Finding the pressure at which Cs2AgBiBr6 (Fm-3m) reaches a chosen density

For Cs2AgBiBr6 (Fm-3m), the question is what pressure gives a density of 5.105 g/cm³, within 0.040 g/cm³. Runs at different settings were calculated in GPAW 26.7.0 with r2SCAN. Calculations can only be carried out at the following settings: 0, 1.5, 3 and 6 GPa.

Starting at 0 GPa, the calculated value is 4.823 g/cm³. The current result is too low. From physics it is known that pressure raises the density. Following this, the next run used 3 GPa and gave 5.293 g/cm³. A linear estimate from the last two runs gives about 1.8 GPa. The next run is therefore made at 1.5 GPa, the nearest available setting, and gives 5.080 g/cm³. With this value inside the tolerance, the search is finished.